The aim here is to find the pressure at which Ni3PdSi3Ge (Pm) has a mean nearest-neighbour distance of 2.334 Å, within 0.003 Å. The calculations use PBE in CP2K 2026.2. The available runs cover 0, 4, 8, 12 and 16 GPa, and nothing in between or beyond.

At 0 GPa, the first result is 2.348 Å. So far the result is too high. We know that pressure usually brings the atoms closer together, so the search moves to 8 GPa. That run gives 2.317 Å. From the last two runs, a linear estimate gives roughly 3.6 GPa. The next run is at 4 GPa, the nearest available, and gives 2.332 Å. It is within the tolerance, so the search is done after three runs.